Search among 12 crystals that contain silver for a density of 6.169 g/cm³ (tolerance 0.070 g/cm³). Each candidate run separately, PBE in the unnamed code. Known mean atomic mass for all candidates:

| candidate | mean atomic mass (u) |
|---|---|
| Ta2Ag (R-3m) | 156.6 |
| Sr4AgRu (P6/mmm) | 93.2 |
| AgSb (zinc blende) | 114.8 |
| LiAg4 (Pm-3m) | 87.7 |
| Ag3BrCl2 (P6/mmm) | 79.1 |
| Zr4Ag (P-6m2) | 94.6 |
| AgSi3 (Fm-3m) | 48.0 |
| AgBr2 (P-4m2) | 89.2 |
| Li2Ag3 (Pm-3m) | 67.5 |
| AgPtBr5 (P4/mmm) | 100.4 |
| KAgF2 (R-3m) | 46.2 |
| Ag2HgSiSe4 (I-4) | 95.0 |

Previous results for crystals that contain silver: higher mean atomic mass, mostly higher density. Used to order the candidates. Li2Ag3 first. Result 5.736 g/cm³. Below target, so higher mean atomic mass next: Ag3BrCl2, mean atomic mass 79.1 u, gives 5.475 g/cm³. Ag3BrCl2 moved the result away from the target, against the rule of thumb. Mean atomic mass does not decide alone. Search continues. To bring the result up, AgBr2 is calculated next, with a higher mean atomic mass of 89.2 u. It gives 4.429 g/cm³. Against the heuristic: AgBr2 is further from the target. Mean atomic mass is not all that counts. Continuing. To bring the result up, AgSb is calculated next, with a higher mean atomic mass of 114.8 u. It gives 6.194 g/cm³. This crystal fits. No further candidates checked.